**Screening of films with (001) faces that contain oxygen for ionisation energy**

Calculations with r2SCAN in the unnamed code, made for one candidate at a time, are used to identify which of 14 films with (001) faces that contain oxygen has an ionisation energy of 5.940 eV, within 0.100 eV. Values of the mean nearest-neighbour distance, taken from earlier calculations, are shown for every candidate in the table.

<table>
<tr><th>candidate</th><th>crystal structure</th><th>film</th><th>mean nearest-neighbour distance (Å)</th></tr>
<tr><td>PbSeO3(001)</td><td>P2_1/m</td><td>19.2 Å</td><td>1.8614</td></tr>
<tr><td>RuWO4(001)</td><td>P-42_1m</td><td>17.0 Å</td><td>1.8916</td></tr>
<tr><td>In2WO6(001)</td><td>P4_2/mnm</td><td>19.3 Å</td><td>1.9644</td></tr>
<tr><td>BaO(001)</td><td>rock salt</td><td>8.2 Å</td><td>2.6854</td></tr>
<tr><td>ZnMoO4(001)</td><td>P2/c</td><td>4.9 Å</td><td>1.7876</td></tr>
<tr><td>NbNiO4(001)</td><td>P2/c</td><td>9.9 Å</td><td>1.8597</td></tr>
<tr><td>Ga2O3(001)</td><td>C2/m</td><td>16.9 Å</td><td>1.8470</td></tr>
<tr><td>ScAl2InO6(001)</td><td>P2_1/c</td><td>10.3 Å</td><td>1.8467</td></tr>
<tr><td>HfO2(001)</td><td>P2_1/c</td><td>10.5 Å</td><td>1.9946</td></tr>
<tr><td>Mg5Zn2O7(001)</td><td>C2/m</td><td>13.2 Å</td><td>2.0418</td></tr>
<tr><td>CO2(001)</td><td>P4_12_12</td><td>7.1 Å</td><td>1.3156</td></tr>
<tr><td>WPbO4(001)</td><td>I4_1/a</td><td>11.9 Å</td><td>1.9079</td></tr>
<tr><td>BaMoO4(001)</td><td>I4_1/a</td><td>6.3 Å</td><td>1.9251</td></tr>
<tr><td>Mg2ZnO3(001)</td><td>Immm</td><td>9.1 Å</td><td>2.0279</td></tr>
</table>

Previous results show a trend within films with (001) faces that contain oxygen: a larger mean nearest-neighbour distance mostly goes with a lower ionisation energy. The search uses this to choose. First in line is BaMoO4(001). Its calculated ionisation energy is 6.980 eV. A larger mean nearest-neighbour distance is needed after this high result, and Mg5Zn2O7(001), at 2.0418 Å, is calculated next, giving 4.654 eV. A linear estimate puts the target at a mean nearest-neighbour distance of about 1.9773 Å. Of the remaining crystals, In2WO6(001) is nearest, at 1.9644 Å, and it yields 4.989 eV. The search ended without a match. Based on the results gathered and the rule that guided the search, the wanted crystal was expected to have a mean nearest-neighbour distance between 1.9251 Å and 1.9644 Å, yet none of the untried candidates fell within that range. The closest result was that of In2WO6(001), at 4.989 eV.